The question here is which of 12 crystals that contain germanium has a mean nearest-neighbour distance of 1.7752 Å, within 0.0300 Å. We calculate the mean nearest-neighbour distance one candidate at a time with PBE in GPAW. The mean atomic mass is known for each crystal on the list:

| candidate | mean atomic mass (u) |
|---|---|
| SiGe (P2/c) | 50 |
| CoGeSnO4 (Pm) | 45 |
| V6RuGe (Pm-3) | 60 |
| Si3GeSn2 (P3m1) | 66 |
| Si6Ge2SnC3 (Cm) | 39 |
| W2MoSi5Ge (Cm) | 75 |
| Si4GeSnP8 (Pm) | 39 |
| TiMoGe (P3m1) | 72 |
| Y2MgGe2 (P4/mbm) | 69 |
| YAlGe (Cmcm) | 63 |
| Pd2SiGe (Pmc2_1) | 78 |
| GeHClO (Pmm2) | 31 |

To choose the next candidate, we lean on earlier results for crystals that contain germanium, which show that those with a higher mean atomic mass mostly have a larger mean nearest-neighbour distance.

1. The first candidate is Y2MgGe2, which gives 2.7767 Å.
2. The result exceeds the target. The next choice, GeHClO, has a lower mean atomic mass of 31 u and gives 1.7572 Å.

This is the one, so we stop the search here.